Search among 12 crystals of three elements for an effective electron mass of 0.406 mₑ, tolerance 0.040 mₑ. Each candidate run separately with PBEsol in GPAW.

The table lists the minimum direct gap for each candidate. These values come from earlier calculations.

```
candidate              minimum direct gap (eV)
Al4As3P (Amm2)                            1.29
ScAgO2 (R-3m)                             2.66
ScAgS2 (R3m)                              1.80
NaSbTe2 (R-3m)                            1.04
GeSn3O8 (Immm)                            0.97
TiSiO4 (Pmn2_1)                           1.66
ZrGe3O8 (C222)                            2.57
GaSnCl5 (Immm)                            1.96
CsBe4P3 (P4/mmm)                          0.77
RbInSe2 (R-3m)                            1.27
HfCoBi (half-Heusler)                     1.52
ZrHf3Se8 (P-42m)                          0.34
```

We pick using a trend seen before in crystals of three elements. Those with a larger minimum direct gap mostly have a larger effective electron mass. The trend is not assumed beyond crystals of three elements.

Started with ScAgO2. Got 0.588 mₑ. Too high. Next comes ZrGe3O8, whose minimum direct gap is smaller at 2.57 eV. Its result is 0.394 mₑ. So this crystal meets the target of 0.406 mₑ. Search finished after two runs.